# Locating a crystal with a set maximum gap near the Fermi level among silicon-doped crystals

Among 12 silicon-doped crystals, a maximum gap near the Fermi level of 1.136 eV, within 0.100 eV, is sought. Each candidate is calculated in turn with PBEsol in VASP.

For each candidate, the distance to the site's neighbours from earlier calculations is:

| candidate | crystal structure | defect | mean distance to neighbours (Å) |
|---|---|---|---|
| Al4SbAs2P | Pmm2 | Si-doped, cell of 32 atoms | 2.421 |
| AlInAs2 | P3m1 | Si-doped, cell of 36 atoms | 2.453 |
| ScGaInN3 | P3m1 | Si-doped, cell of 24 atoms | 2.029 |
| Y2ScInN4 | I-4m2 | Si-doped, cell of 32 atoms | 2.207 |
| Sc3Al2N5 | C2/m | Si-doped, cell of 30 atoms | 2.387 |
| Al2Ga3As2P3 | R3m | Si-doped, cell of 30 atoms | 2.375 |
| AlBN2 | P3m1 | Si-doped, −2% biaxial strain in the (0001) plane, cell of 32 atoms | 1.748 |
| ZnN2O6 | Pa-3 | Si-doped, cell of 36 atoms | 1.569 |
| GaAl3N4 | Cm | Si-doped, cell of 32 atoms | 1.785 |
| BaLi2MgP2O8 | P-3 | Si-doped, cell of 42 atoms | 1.639 |
| Al2Ga3N5 | Cm | Si-doped, cell of 30 atoms | 1.785 |
| Bi2S2O | – | Si-doped, sheet, cell of 20 atoms | 1.723 |

Among silicon-doped crystals, those with a larger distance to the site's neighbours have mostly had a smaller maximum gap near the Fermi level in earlier results, and the search uses this.

The search starts with Si-doped ZnN2O6, which gives 2.980 eV. Too high. Next is a crystal with a larger distance to the site's neighbours: Si-doped ScGaInN3, at 2.029 Å. It gives 1.104 eV. That is close enough to the target, and this crystal is the one looked for.